Screening films that contain sulfur for a target electron affinity

This search covers 12 films that contain sulfur. The target electron affinity is 3.092 eV, within 0.090 eV. Candidates are calculated one after the other with PBEsol in GPAW. These calculations start from structures relaxed with another method, PBE. For each candidate, earlier calculations provide the band gap. These values are listed below.

```
candidate          crystal structure                    film  band gap (eV)
Be2Cd2TeS3(11-20)               P3m1                   9.8 Å            1.4
MgS(001)                   rock salt                  13.1 Å            2.7
ZnS(10-10)                  wurtzite                   6.7 Å            2.3
CdHgS2(11-20)                    R3m                  10.5 Å            0.9
CaBe2CS(11-20)                  P3m1                   6.9 Å            2.0
Zn2SeS(010)                   Pmc2_1                  13.7 Å            1.6
Ge3SO5(001)                        –  11 Å, S at the surface            1.6
BaAg2S2(10-11)                 P-3m1                  13.5 Å            0.8
AuPS4(100)                       I-4                  13.1 Å            0.5
ZnSO4(100)                       I-4                   5.0 Å            4.3
Cd2Hg2SeS3(11-20)               P3m1                   4.3 Å            1.9
Zn3Te2S(010)                      Cm                   6.3 Å            1.6
```

For films that contain sulfur, earlier results link band gap and electron affinity. A larger band gap mostly comes with a smaller electron affinity. The choice below follows this.

Start with AuPS4(100). The run gives 5.017 eV.

Too high. So the next candidate has a larger band gap. This is ZnS(10-10), at 2.3 eV. Result: 3.787 eV.

The last result is too high, so the search moves to a larger band gap. MgS(001) (2.7 eV) gives 2.879 eV.

Status after three runs: no crystal found. The wanted band gap lies between 2.3 eV and 2.7 eV, according to the data and the search rule. No candidate left to try has a band gap in this window. The closest result came from MgS(001) (2.879 eV).